I need the biaxial strain in the (0001) plane at which Ti3Cu2P6TeO24 (R3) has an in-plane stress of 3.09 GPa, with a tolerance of 0.50 GPa. To find it I ran r2SCAN calculations in the unnamed code at several settings. Only the following settings can be run: -3, -1.5, +1.5 and +3 %.

Starting point: −3 %, with a result of −3.78 GPa. It is known that more stretching needs more tensile stress. The value I have is too low, so I stepped to +1.5 % on the appropriate side and obtained 2.98 GPa. The result is within tolerance of the target, so no further runs are needed. Total: two runs.